### Transverse strain of MgCu2 (I4/mmm) as a function of strain along [100] under uniaxial stress

We want to know the strain along [100] under uniaxial stress at which MgCu2 (I4/mmm) has a transverse strain of -1.42 %, to within 0.10 %. The runs below were done with PET-MAD-S 1.6 in UPET 0.3.1. Results can be looked up for the settings -3, -1.5, +1.5 and +3 %, but not for any intermediate setting.

The search begins with a run at +1.5 %. The result is -0.69 %. We know that a crystal that is stretched in one direction usually shrinks across it. With the value too high, the next run uses +3 % and gives -1.39 %. That is close enough to the target of -1.42 %, and the search ends after two runs.